# Value of biaxial strain in the (001) plane giving a required Fermi velocity for Ti2SiGe (C2/m)

Runs with PBE+SOC in GPAW determine at which biaxial strain in the (001) plane the Fermi velocity of Ti2SiGe (C2/m) comes to 3.025 ×10⁵ m/s, within 0.020 ×10⁵ m/s. The crystal structures had been relaxed with PBE before these calculations. The available settings are limited to -1.2, 0, +1.2 and +2.4 %.

Starting at 0 % gives 3.380 ×10⁵ m/s.
Too high. With one run the direction is unknown, so a second run is made at −1.2 %: 3.462 ×10⁵ m/s.
Wrong direction. The next run, at +1.2 % on the other side, gives 3.221 ×10⁵ m/s.
By a straight line through the last two runs, the target lies near +3.2 %. At +2.4 %, the nearest available setting, the result is 3.039 ×10⁵ m/s.
This meets the target within the tolerance. The search ends after four runs.

The table below gives every run in order of execution.

```
strain (%)  mean Fermi velocity (×10⁵ m/s)
0                                    3.380
−1.2                                 3.462
1.2                                  3.221
2.4                                  3.039
```